The aim is to find, among 13 crystals of space group I-4 that contain oxygen, one with a density of 3.990 g/cm³, within 0.100 g/cm³. Candidates are calculated one after another with MACE-MPA-0 in MACE.

The mean atomic mass is already known for every candidate:

```
candidate    mean atomic mass (u)
Zn4SiGeO8                   35.02
Zr2HfSiO8                   43.08
Ca2WTeO8                    43.30
SiGeSn2O8                   38.84
ZrHfSi2O8                   37.82
LuTaSi2O8                   45.01
BaCaGe2H4O8                 28.42
Cd4SiGeO8                   48.45
Zr2HfSnO8                   50.64
Ga2CdO4                     45.12
SrCaTaGaO6                  47.44
Zr2HfGeO8                   46.80
SrZrSnPbO6                  60.07
```

In crystals of space group I-4 that contain oxygen, as earlier results show, the density mostly rises with the mean atomic mass: a higher mean atomic mass goes with a higher density. This guides the search. The first calculation, for ZrHfSi2O8, gives 6.222 g/cm³. Since the value is too high, BaCaGe2H4O8 is chosen next for its lower mean atomic mass, 28.42 u. It gives 3.945 g/cm³. That settles it: this is the crystal that was looked for.